The task is to tune the biaxial strain in the (110) plane for Sr2TiNbO6 (P4/mmm) until its volume per atom is 12.45 Å³, give or take 0.02 Å³. Each run is a PBEsol calculation in SIESTA. Only -2.4, -1.6, -0.8 and 0 % can be used as settings.

Starting at -2.4 % gives 12.08 Å³. So far the value is too low. Physics helps here: stretching a crystal usually gives it more volume. The next run therefore uses -0.8 % and gives 12.33 Å³. From the last two runs, a linear estimate gives about -0.03 %. The closest setting we can use is 0 %. This gives 12.45 Å³. The result lies within the tolerance, so the search is over.